For TiZn (CsCl type), the biaxial strain in the (001) plane is varied until the mean nearest-neighbour distance is 2.7314 Å within 0.0008 Å. Each run is a PBE calculation in GPAW. We can run at -1.6, -0.8, 0, +0.8 and +1.6 %, nothing in between.

First run at 0 % gives 2.7214 Å. Next run: +0.8 %, chosen because the value is too low and stretching a crystal usually moves its atoms apart. It gives 2.7264 Å. The last two runs give a linear estimate of about +1.60 %. Nearest available: +1.6 %, with 2.7315 Å. This is within the tolerance, so the search ends.